### Screening sheets that contain sulfur for a target electron affinity

This section reports on a search among 13 sheets that contain sulfur for one with an electron affinity of 5.1 eV, with a tolerance of 0.1 eV. Each candidate is calculated in turn with LDA in VASP 6.6.1. Structural relaxation had been carried out in advance with PBE+D3(BJ), and the resulting geometries were used as given.

Earlier calculations provide the band gap for every candidate, as set out in the following table.

\begin{tabular}{lrr}
\hline
candidate & form & band gap (eV) \\
\hline
InS & turned 180°, S over In & 1.2 \\
HfSnS4 & single layer & 0.2 \\
GaInS2 & 2 layers & 1.4 \\
As2S3 & single layer & 1.9 \\
Hf3Se2S4 & single layer & 0.7 \\
GaInSeS & 4 layers & 0.7 \\
ZrSn2S6 & single layer & 0.8 \\
Sn3Se2S4 & 2 layers & 1.0 \\
As4Se3S3 & 2 layers & 0.8 \\
WS2 & single layer & 1.9 \\
SnS2 & 5 layers & 1.2 \\
ZrSn3S8 & 2 layers & 0.6 \\
BiSbS2I2 & 2 layers & 1.5 \\
\hline
\end{tabular}

Among sheets that contain sulfur, earlier results indicate that a larger band gap mostly goes with a smaller electron affinity. The selection of candidates is guided accordingly.

1. The first candidate is Hf3Se2S4, whose electron affinity comes out as 5.3 eV.
2. The last result is too high, so a crystal with a larger band gap was taken next: ZrSn2S6, with a band gap of 0.8 eV. It gave 5.9 eV.
3. The result for ZrSn2S6 moved away from the target, contrary to the rule of thumb, which indicates that band gap is not the only factor. The search continues. As the value is too high, the search moved to a larger band gap, taking GaInS2 (1.4 eV). The outcome was 4.7 eV.
4. As the value is too low, the search moved to a smaller band gap, taking InS (1.2 eV). The outcome was 5.1 eV.

The result matches the target of 5.1 eV, so this is the crystal that was looked for.